Search over biaxial strain in the (10-10) plane for a chosen in-plane stress of CdZnS2 (P3m1)

This search determined the biaxial strain in the (10-10) plane at which the in-plane stress of CdZnS2 (P3m1) equalled 1.4 GPa within 0.3 GPa, using r2SCAN in VASP. The available settings were limited to -2.4, -1.2, +1.2 and +2.4 %, and no runs were made at other values.

The run at -1.2 % came first and gave -1.3 GPa. +2.4 % was tried next and gave 2.5 GPa. It had been chosen because the value was too low and because more stretching needs more tensile stress.

From the last two runs, a linear estimate placed the target at roughly +1.4 %. The nearest setting available was +1.2 %, which gave 1.3 GPa. The result lay within the tolerance around the target of 1.4 GPa, so no further run was made.